# Finding a wanted band gap among crystals of space group C2/m

Which of 9 crystals of space group C2/m has a band gap of 4.23 eV, to within 0.10 eV? We calculate the band gap one candidate at a time with HSE03 in VASP. We took the structures as relaxed with PBE and did not relax them again. We already know the mean atomic mass of all candidates. It is listed here.

```
candidate    mean atomic mass (u)
NaCrSe2                      58.2
TiO2                         26.6
Pb3SeS2                     127.4
Zn2As2O7                     35.7
NaCrO2                       26.7
V2Mn2O7                      29.4
Li12IBr2Cl9                  28.7
Mn2P2O7                      25.8
TaVO5                        44.6
```

In earlier results for crystals of space group C2/m, a higher mean atomic mass usually came with a smaller band gap. The search makes use of this.

1. For Pb3SeS2, the first candidate, the band gap is 0.80 eV.
2. Too low, so we pick a lower mean atomic mass. For NaCrSe2, with 58.2 u, we get 1.16 eV.
3. Since the value is too low, we move to Mn2P2O7, which has a lower mean atomic mass (25.8 u). The result is 4.20 eV.

This is the crystal we were after, which ends the search after three runs.